Looking among crystals of space group C222 for a given minimum direct gap

To find a crystal with a minimum direct gap of 3.346 eV, within 0.100 eV, among 13 crystals of space group C222, we calculate the minimum direct gap of the candidates one by one, with r2SCAN in VASP 6.6.1. The geometry of each crystal comes from an earlier relaxation with PBE. We already know the mean atomic mass of all candidates, as follows.

| candidate | mean atomic mass (u) |
|---|---|
| Cr2MoSi6 | 40.9 |
| HfTi2O6 | 41.1 |
| ZrTi2O6 | 31.4 |
| HfSi4Ge6Sn | 70.4 |
| Hf2GeO6 | 58.4 |
| Zr3TiO8 | 37.5 |
| Cr2MoGe6 | 70.6 |
| Si2SnO6 | 30.1 |
| Ge2CO6 | 28.1 |
| GePb2O6 | 64.8 |
| Ti2SnO6 | 34.5 |
| Ge2SnO6 | 40.0 |
| Hf3TiO8 | 59.3 |

Earlier results for crystals of space group C222 show that those with a higher mean atomic mass mostly have a smaller minimum direct gap, and this guides the choice. Our first choice is HfSi4Ge6Sn. The result is 0.455 eV. The value falls short, so we go to HfTi2O6, whose mean atomic mass of 41.1 u is lower. We obtain 4.199 eV. We are above the target, so we move to a higher mean atomic mass and take Hf2GeO6 (58.4 u). The result is 4.909 eV. The result for Hf2GeO6 went against the rule of thumb, away from the target. This shows the mean atomic mass is not the whole story, and the search continues. We are above the target, so we move to a higher mean atomic mass and take GePb2O6 (64.8 u). The result is 1.097 eV. A straight line through the last two results puts the target at a mean atomic mass of about 61.0 u. Of the remaining candidates, Hf3TiO8 comes nearest (59.3 u), and it gives 3.399 eV. The search is complete after five runs, since this crystal meets the requirement.